Screening crystals of four elements for a target minimum direct gap

One candidate at a time, the minimum direct gap of 13 crystals of four elements is calculated with LDA in GPAW until one comes to 2.7 eV within 0.1 eV. All structures were relaxed with r2SCAN before these calculations. Each candidate's mean atomic mass is known in advance:

```
candidate     structure  mean atomic mass (u)
Sc2ZnSnN4            Pm                 41.25
Sc2In2As3F3          C2                 60.13
ZnCdSeS            Pmm2                 72.21
Ti2GeSnO8            P3                 34.59
Cs4CdPb3Br12      Im-3m                111.22
ZnBeSi2As4        I-42m                 53.78
ZnBeSn2As4          I-4                 76.44
Sr2ScNbO6         Fm-3m                 40.91
HfSi2GeO8           P-1                 36.27
Hg2Pb6Se5S3          Pm                133.46
Ge6Te3Se2S         C2/m                 84.05
Al3InAs2P2           Pm                 50.94
CsHgAs3O6            R3                 59.48
```

Among crystals of four elements, a higher mean atomic mass has mostly gone with a smaller minimum direct gap in earlier results. The choice follows this.

The search starts with Ti2GeSnO8, which gives 3.5 eV.

Too high, so the search moves to a higher mean atomic mass and takes ZnBeSi2As4, with 53.78 u. The result is 0.5 eV.

By a linear estimate, the target corresponds to a mean atomic mass of about 39.71 u. Of the remaining candidates, Sr2ScNbO6 is closest at 40.91 u. Its result is 2.7 eV.

That matches the target of 2.7 eV within the tolerance, so this is the crystal looked for, found after three runs.